The task is to set the biaxial strain in the (001) plane so that the strain normal to the plane of WMoO6 (Fm-3m) is 0.62 %, give or take 0.05 %. We use r2SCAN calculations in GPAW. The runs are limited to -2.4, -1.2, +1.2 and +2.4 %.

The first result, at +2.4 %, is −0.33 %. The value so far is too low. We know that a crystal that is stretched in a plane usually gets thinner across it. So the next run used +1.2 %. It gave −0.19 %. The direction was right, but the step was too small. A run at −1.2 %, further along, gives 0.37 %. A straight line through the last two runs reaches the target at about −2.3 %. The nearest setting we can use is −2.4 %. It gives 0.59 %. This is within the tolerance of the target, so the search ends.